At what pressure does the band gap of NaYAsBr (R3m) reach 1.76 eV, within 0.02 eV? Calculations with LDA (VWN) in FLEUR MaX-R8.1 were used to find out. Structures were relaxed with LDA first, and the properties were then calculated on those fixed structures with a different method. Bear in mind that we can only look at 0, 2, 4, 6 and 8 GPa, since those are the settings for which runs can be done here.

A first calculation at 0 GPa yields 1.90 eV. The first run sat at one end of the available settings and its value came out too high. That leaves only the settings on one side, so the next run uses 4 GPa, which gives 1.63 eV. From the last two runs, a linear estimate places the target at about 2.1 GPa. At 2 GPa, the closest available setting, the result is 1.76 eV. The search is finished: the result lies within the tolerance, reached in three runs.